We look for a crystal among 11 crystals of two elements with an elastic constant C12 of 34 GPa, to within 4 GPa. Each candidate is calculated separately, using vdW-DF2 in SIESTA.

The following table gives the mean nearest-neighbour distance for each candidate, as obtained in earlier calculations.

| candidate | structure | mean nearest-neighbour distance (Å) |
|---|---|---|
| KCl | rock salt | 3.1623 |
| Li3Cd | Fm-3m | 2.8611 |
| ScN | rock salt | 2.2979 |
| Li3Au | Fm-3m | 2.7423 |
| RbCl | rock salt | 3.3086 |
| CaTe | zinc blende | 3.0818 |
| CsCl | rock salt | 3.4690 |
| Li3Zn | Fm-3m | 2.7443 |
| AlN | rock salt | 2.0756 |
| NaCl | rock salt | 2.8488 |
| Li3Ag | Fm-3m | 2.7932 |

The search is guided by a trend seen in earlier results for crystals of two elements. Those with a larger mean nearest-neighbour distance mostly have a lower elastic constant C12. The search begins with AlN, whose elastic constant C12 is 151 GPa. That is too high, so the next candidate has a larger mean nearest-neighbour distance: CaTe, with 3.0818 Å. It gives 29 GPa. The target lies above this result, so the search continues with Li3Cd, which has a smaller mean nearest-neighbour distance of 2.8611 Å. It yields 25 GPa. The result for Li3Cd moved away from the target, against the rule of thumb, so the mean nearest-neighbour distance is not all that counts. The search goes on. Since the value is too low, we pick Li3Ag, whose mean nearest-neighbour distance is smaller at 2.7932 Å. The calculation gives 31 GPa. This is the crystal the search was looking for.